This section determines the biaxial strain in the (0001) plane for which the strain normal to the plane of GaBO3 (R-3c) is 2.612 % within 0.200 %. All runs use PET-OMat-S in UPET 0.3.1. Runs are available at -3, -1.5, +1.5 and +3 % and at no intermediate or further settings.

A first run at -1.5 % results in 1.317 %. The result so far is too low. Since a crystal that is stretched in a plane usually gets thinner across it, the next run used -3 %, which gave 2.554 %. The result is within the tolerance, which ends the search. In total, two runs were needed.